# Among crystals of space group P3m1 that contain sulfur: a crystal with a specified bulk modulus

The aim is to find, among 14 crystals of space group P3m1 that contain sulfur, one with a bulk modulus of 71.3 GPa, to within 1.0 GPa. The bulk modulus is calculated with LDA in VASP, one candidate at a time.

Earlier calculations supply the mean nearest-neighbour distance for the candidates, tabulated here.

```
candidate,mean nearest-neighbour distance (Å)
Zn3TeS2,2.341
In2CS,2.250
CdHgSeS,2.546
Pb3TeSeS,3.006
Mg3TeS2,2.476
Hg3TeS2,2.565
Cd3TeS2,2.542
Hg6TeSe3S2,2.594
ZrSeS,2.576
HfSeS,2.552
Si4Se7S,2.406
Zn3CdTe2SeS,2.477
MgCdS2,2.446
Cd6SeS5,2.508
```

For crystals of space group P3m1 that contain sulfur, earlier data link a larger mean nearest-neighbour distance to a lower bulk modulus in most cases, and this steers the selection.

Candidate one is Zn3CdTe2SeS: 58.5 GPa. The result falls short, so a smaller mean nearest-neighbour distance is tried: In2CS, at 2.250 Å, gives 80.7 GPa. By a linear estimate, the target corresponds to a mean nearest-neighbour distance of about 2.346 Å. Of the remaining candidates, Zn3TeS2 is closest at 2.341 Å. Its result is 71.0 GPa. This crystal is the one sought, and the search ends.